What pressure brings the lattice parameter a of RbIn6Ag4 (P-6m2) to 7.90 Å, within 0.02 Å? This was settled by calculations with r2SCAN, using VASP. Calculations are restricted to the settings 0, 2, 4 and 8 GPa, and no others can be run.

The first run, at 0 GPa, gave 8.21 Å. So far the value is too high. The next setting, 2 GPa, was picked on the side indicated by the fact that pressure usually shortens the lattice parameters, and it gave 8.11 Å. A straight line through the last two results gives about 6.2 GPa for the target. The nearest available setting is 8 GPa, which gave 7.90 Å. The target of 7.90 Å is met within the tolerance, so no further runs were needed.